Find, among 11 crystals that contain lead, one with a shear modulus of 29.18 GPa within 1.00 GPa. Each candidate is calculated in turn with PBEsol in the unnamed plane-wave code.

Start from formation energy, known for each candidate from earlier calculations.

| candidate | structure | formation energy (eV/atom) |
|---|---|---|
| MgPbAsP | I2_12_12_1 | -0.0871 |
| GePb2C | P-4m2 | 1.0269 |
| Ti4HgPbC2 | P-6m2 | -0.6823 |
| ZnPbP2 | I-42d | 0.0202 |
| SrPb2F6 | P-3m1 | -2.8799 |
| Sn4Pb | I-4m2 | 0.0822 |
| ZnPbSeS | P4/mmm | -0.2959 |
| SrAl3Ge3Pb2H3 | R3 | -0.0829 |
| ZrTiPb2O6 | P4mm | -2.4552 |
| CaTi2PbO6 | Pmm2 | -2.7966 |
| LaScPb | I4/mmm | -0.5213 |

Earlier results for crystals that contain lead show formation energy and shear modulus mostly moving in opposite directions: a higher formation energy, a lower shear modulus. The next candidate is chosen accordingly.

We start with SrAl3Ge3Pb2H3: 15.07 GPa. Since the value is too low, Ti4HgPbC2 follows, its formation energy being lower at -0.6823 eV/atom. It yields 89.13 GPa. Linear estimate from the last two results: a formation energy of about -0.1971 eV/atom. The closest remaining candidate is ZnPbSeS, at -0.2959 eV/atom. It gives 29.41 GPa. This crystal meets the tolerance and ends the search.